Target for this search: a Debye temperature of 298.03 K, within 10.00 K, among 15 crystals that contain aluminium. The candidates are calculated one by one with MACE-MPA-0+D3(BJ) in MACE 0.3.16.

The candidates and their volume per atom, as obtained in earlier calculations, are as follows.

```json
[
  {"candidate": "ScTaNbAlO8", "structure": "Cm", "volume per atom (Å³)": 13.020},
  {"candidate": "ScAl2Ga2In3O12", "structure": "R3", "volume per atom (Å³)": 10.655},
  {"candidate": "Al2In2Sb3P", "structure": "Pmm2", "volume per atom (Å³)": 29.022},
  {"candidate": "AlGaPN", "structure": "P3m1", "volume per atom (Å³)": 15.299},
  {"candidate": "LiAlCd2Te4", "structure": "I-42m", "volume per atom (Å³)": 31.905},
  {"candidate": "AlInCu2O4", "structure": "P-3m1", "volume per atom (Å³)": 11.947},
  {"candidate": "Al3Ga3Sb2As3P", "structure": "P31m", "volume per atom (Å³)": 24.070},
  {"candidate": "ZnAl4As4Se", "structure": "R3m", "volume per atom (Å³)": 22.730},
  {"candidate": "Al4As3PO16", "structure": "I-4", "volume per atom (Å³)": 16.248},
  {"candidate": "AlGa2InSbP3", "structure": "Pm", "volume per atom (Å³)": 23.355},
  {"candidate": "AlGa3O6", "structure": "Cm", "volume per atom (Å³)": 10.339},
  {"candidate": "Al2AsPO8", "structure": "I-4", "volume per atom (Å³)": 15.918},
  {"candidate": "Al4SbAsP2", "structure": "P-42m", "volume per atom (Å³)": 22.590},
  {"candidate": "AlGaIn2O6", "structure": "P-6m2", "volume per atom (Å³)": 11.424},
  {"candidate": "Sc7AlN8", "structure": "Fmm2", "volume per atom (Å³)": 12.693}
]
```

In earlier work on crystals that contain aluminium, crystals with a larger volume per atom have mostly shown a lower Debye temperature. The next candidate is chosen with this in mind. First, AlGaIn2O6 was calculated, giving 529.29 K. As the value is too high, the search moved to a larger volume per atom, choosing AlGa2InSbP3 (23.355 Å³). The calculation gave 299.61 K. This identifies the crystal in question, and no further candidates were examined.